## Screening of crystals of space group I-4m2 that contain carbon for mean nearest-neighbour distance

This memo describes a search among 10 crystals of space group I-4m2 that contain carbon for one with a mean nearest-neighbour distance of 2.0224 Å, within 0.0200 Å. Candidates are calculated one by one with PET-OMat-S in UPET 0.3.1. The mean atomic masses of the candidates are known beforehand and are tabulated below.

```
candidate  mean atomic mass (u)
ZrSi2C3                      31
TaMnC                        83
NbWCN                        76
GePb3C2                     120
TiSi2C3                      23
La2H2C                       58
HfSi2C3                      45
VMoC                         53
Ge2SnPb2C                   115
Si6PbC7                      33
```

The selection relies on a trend seen in earlier results for crystals of space group I-4m2 that contain carbon: those with a higher mean atomic mass mostly have a larger mean nearest-neighbour distance.

The initial candidate is La2H2C, which gives 2.4149 Å. With the result too high, a candidate with a lower mean atomic mass is selected, namely TiSi2C3 at 23 u. It yields 1.9276 Å. A straight line through the last two results puts the target at a mean atomic mass of about 30 u. Of the remaining candidates, ZrSi2C3 comes nearest (31 u), and it gives 1.9643 Å. The linear estimate based on the last two results corresponds to a mean atomic mass of approximately 44 u. The next candidate is therefore HfSi2C3, with 45 u, which gives 1.9606 Å. The calculation for HfSi2C3 runs against the rule of thumb, moving the result away from the target. Other influences besides the mean atomic mass must be present. The search continues. With the result too low, a candidate with a higher mean atomic mass is selected, namely VMoC at 53 u. It yields 2.0050 Å. The crystal sought has thus been found after five runs.